The question is at which strain along [1-100] under uniaxial stress the volume per atom of BN (P6_3/mmc) reaches 9.230 Å³, within 0.009 Å³. It is answered by calculations with GFN1-xTB in tblite 0.8.0. At settings other than -1.5, -0.75, 0, +0.75 and +1.5 %, no runs could be done.

A first run is made at 0 %. It gives 9.183 Å³.

It is known that stretching a crystal usually gives it more volume. With the current value too low, the search therefore moves to +1.5 %, where the result is 9.279 Å³.

A straight line fitted through the two latest points meets the target near +0.73 %. The closest setting available, +0.75 %, yields 9.233 Å³.

Since this value satisfies the tolerance, the search terminates after three runs.